This study seeks the biaxial strain in the (100) plane that brings the Fermi velocity of TaW (Cmmm) to 7.18 ×10⁵ m/s, within 0.03 ×10⁵ m/s, by means of PBEsol calculations with GPAW. Calculations could be carried out only at -3.6, -2.4, -1.2 and 0 %.

At 0 %, the first result is 6.61 ×10⁵ m/s. A result that is too low at the outermost setting leaves only one direction open. The subsequent run therefore used -2.4 %, for which the value was 7.08 ×10⁵ m/s. The last step went in the right direction but not far enough, so the next run is made further on, at -3.6 %. It gives 7.24 ×10⁵ m/s. The target of 7.18 ×10⁵ m/s lies between the results for -3.6 % and -2.4 %, which are neighbouring settings, but neither result falls within the tolerance. The closer of the two is -3.6 %, at 7.24 ×10⁵ m/s. Linear interpolation between them reaches the target at approximately -3.1 %.